Tuning the volume per atom of VAl3 (I4/mmm) by biaxial strain in the (001) plane

This section determines the biaxial strain in the (001) plane at which the volume per atom of VAl3 (I4/mmm) reaches 14.424 Å³, within 0.040 Å³. The answer is obtained from r2SCAN calculations in VASP 6.6.1. The available runs are restricted to the settings 0, +1.2, +2.4 and +3.6 %.

The search starts at +1.2 %, where the result is 14.697 Å³.

The last value was too high. Because stretching a crystal usually gives it more volume, the search continued at 0 %, where the value is 14.415 Å³.

The result agrees with the target of 14.424 Å³ within the tolerance, so no further run is needed.

The setting for exactly 14.424 Å³, interpolated between the runs, is about +0.04 %.